### Picking a crystal by its minimum optical phonon frequency from crystals of space group I-42d

The goal is a minimum optical phonon frequency of 61.3 cm⁻¹, to within 5.0 cm⁻¹, among 9 crystals of space group I-42d. Candidates are calculated one after another with PBE in VASP. Earlier calculations give the following mean nearest-neighbour distances for the candidates.

```
candidate  mean nearest-neighbour distance (Å)
AgBS2                                    2.107
MgHfAs2                                  2.610
SiO2                                     1.626
ZnBeS2                                   2.182
GaCuS2                                   2.316
MgSiN2                                   1.849
SnS2                                     2.432
LiBS2                                    2.063
LiInTe2                                  2.793
```

Among crystals of space group I-42d, a larger mean nearest-neighbour distance has mostly gone with a lower minimum optical phonon frequency in earlier results, and the search uses this.

1. Starting with ZnBeS2, the minimum optical phonon frequency comes out at 110.5 cm⁻¹.
2. Too high, so next comes a crystal with a larger mean nearest-neighbour distance: SnS2, at 2.432 Å. It gives 64.9 cm⁻¹.

That is the crystal sought. Search complete after two runs.